To identify which of 14 crystals of space group R3m has a minimum direct gap of 1.95 eV within 0.10 eV, we calculate the candidates one at a time with PBEsol in Quantum ESPRESSO. The following table gives the mean atomic mass of each candidate, available before the search.

```
candidate	mean atomic mass (u)
Zn3Sn2O5	51
Al3Ga2Sb4As	78
AlGa6As4P3	60
AlGa2InP4	51
B7Sb4P3	47
Sc2Al2In3N7	42
AlTlP2	73
Zn4PbTe4Se	106
CsGeI3	117
MgCd3Se2S2	73
InAsO3	48
Al4InN5	29
Mg3Al2O6	20
BaSrAsI	107
```

We rely on earlier results for crystals of space group R3m, in which a higher mean atomic mass mostly accompanies a smaller minimum direct gap, to select among the candidates.

The search begins with MgCd3Se2S2, which yields 0.79 eV. Being below the target, this points to a crystal with a lower mean atomic mass, and Sc2Al2In3N7, at 42 u, yields 2.00 eV. This crystal therefore matches the target of 1.95 eV, and the search stops after two runs.